We look for a crystal with a maximum zone-centre phonon frequency without LO shift of 704 cm⁻¹, give or take 20 cm⁻¹, among 16 crystals that contain zinc. The calculations use SevenNet-l3i5 in SevenNet and are done for one candidate at a time.

For each candidate, the mean nearest-neighbour distance is available from earlier calculations, as listed here.

```
candidate	structure	mean nearest-neighbour distance (Å)
ZnIn4CdO8	F-43m	2.16
ZnCuO2	R-3m	2.15
Ca2MgZn3O6	R3	2.03
ZnCr4GeC2	P-6m2	2.14
Zn2Al2O5	P6_3/mmc	1.94
KZn2Ga2	P4/nmm	2.81
ZnNi3	Cu3Au type	2.52
ZnAg2GeSe2S2	Fmm2	2.40
ZnS	zinc blende	2.36
ZnGa2Ir2	I4/mmm	2.63
MgZnGe2O4	P3m1	2.02
Mg3Zn2Se2S3	R3m	2.43
ZnCdCuO3	P3m1	2.02
ScZn4InO7	P6_3/mmc	2.01
ZnGeN2	P3m1	1.89
MgZn2CdSe4	P3m1	2.53
```

Since earlier results for crystals that contain zinc show the maximum zone-centre phonon frequency without LO shift mostly falling as the mean nearest-neighbour distance rises, we choose candidates with this in mind.

The first candidate is MgZnGe2O4, and its maximum zone-centre phonon frequency without LO shift comes out as 604 cm⁻¹. The result is below the target. The next candidate should have a smaller mean nearest-neighbour distance, so we take ZnGeN2 (1.89 Å) and obtain 726 cm⁻¹. From a straight line through the last two results we estimate a mean nearest-neighbour distance of 1.91 Å. The nearest candidate left is Zn2Al2O5, with 1.94 Å, giving 709 cm⁻¹. We have found the crystal we were looking for, which ends the search.